This section follows a search for the biaxial strain in the (11-20) plane at which the density of Co3NiSi4 (R3) equals 6.86 g/cm³ within 0.02 g/cm³, using PBEsol in VASP. The calculations can only be run at the following settings: -2, -1, 0, +1 and +2 %.

At -2 %, the starting point, the result is 6.93 g/cm³.

Our current result is too high. We know from physics that stretching a crystal usually lowers its density. This points to -1 % as the next setting, and the calculation gives 6.85 g/cm³.

With this value inside the tolerance, the search is complete after two runs.

Interpolating between the calculated points gives about -1.13 % as the setting for exactly 6.86 g/cm³.